I looked for a maximum zone-centre phonon frequency without LO shift of 755.93 cm⁻¹, within 30.00 cm⁻¹, among 10 crystals of two elements. Each candidate was calculated in turn, using PET-OMAD-S in UPET.

Earlier calculations give the mean nearest-neighbour distance for each candidate:

```json
[
  {"candidate": "Al3Co", "structure": "P4/mmm", "mean nearest-neighbour distance (Å)": 2.5213},
  {"candidate": "Rb3As", "structure": "P6_3/mmc", "mean nearest-neighbour distance (Å)": 3.4925},
  {"candidate": "Al3Ni5", "structure": "Cmmm", "mean nearest-neighbour distance (Å)": 2.4315},
  {"candidate": "HfTe2", "structure": "Fd-3m", "mean nearest-neighbour distance (Å)": 2.8687},
  {"candidate": "PbC3", "structure": "P-4m2", "mean nearest-neighbour distance (Å)": 1.8618},
  {"candidate": "TaAu2", "structure": "I4/mmm", "mean nearest-neighbour distance (Å)": 2.8015},
  {"candidate": "NbW5", "structure": "Cmmm", "mean nearest-neighbour distance (Å)": 2.7301},
  {"candidate": "HfO2", "structure": "rutile", "mean nearest-neighbour distance (Å)": 2.0769},
  {"candidate": "CaTl3", "structure": "Cu3Au type", "mean nearest-neighbour distance (Å)": 3.3668},
  {"candidate": "RhTe2", "structure": "Pa-3", "mean nearest-neighbour distance (Å)": 2.6603}
]
```

For crystals of two elements, earlier results show a clear trend. A larger mean nearest-neighbour distance usually means a lower maximum zone-centre phonon frequency without LO shift. So I picked candidates with that in mind.

The first candidate was Rb3As. Its maximum zone-centre phonon frequency without LO shift came out at 98.19 cm⁻¹.

That falls short. A crystal with a smaller mean nearest-neighbour distance should help, so I ran Al3Ni5, whose mean nearest-neighbour distance is 2.4315 Å. It gave 399.54 cm⁻¹.

That is too low, so I picked a crystal with a smaller mean nearest-neighbour distance: PbC3, at 1.8618 Å. It gave 890.60 cm⁻¹.

A straight line through the two latest results hits the target at a mean nearest-neighbour distance of about 2.0180 Å. The best match left is HfO2, at 2.0769 Å, and it gave 772.61 cm⁻¹.

That matches 755.93 cm⁻¹ within the tolerance. This is the one. It took four runs.